For Y6AlInN8 (C2/m), the mean nearest-neighbour distance is to reach 2.3342 Å, within 0.0007 Å. The strain along [100] under uniaxial stress needed for this is found with PBEsol calculations in the unnamed plane-wave code. Values can be obtained at -0.75, 0, +0.75 and +1.5 %, but not in between.

A first run is made at 0 %. The result is 2.3255 Å. The result so far is too low. Since stretching a crystal usually moves its atoms apart, the next setting is +1.5 %. It gives 2.3345 Å. This meets the target of 2.3342 Å within the tolerance. The search is complete. By interpolation between the runs, 2.3342 Å itself would lie at about +1.450 %.